The aim here is to find the share of Si replaced by Ge at which the lattice parameter b of Ca3SiO (Imma) reaches 9.358 Å within 0.003 Å, using SevenNet-0+D3(BJ) calculations in SevenNet. Runs are available at 0, 25, 50, 75 and 100 % and at no other settings, which means the setting in question can only be one of these.

The search begins at 50 %, where the result is 9.336 Å.

The result falls short of the target, and a second point is needed to tell which way to move. At 25 %, the value is 9.319 Å.

From a straight line through the last two runs, the target should be reached at about 82 %. The next run is therefore made at 75 %, the nearest setting available, and gives 9.348 Å.

Drawing a straight line through the two most recent points puts the target at roughly 92 %, and the run at 100 %, the nearest available setting, yields 9.358 Å.

This satisfies the tolerance, and the search is complete.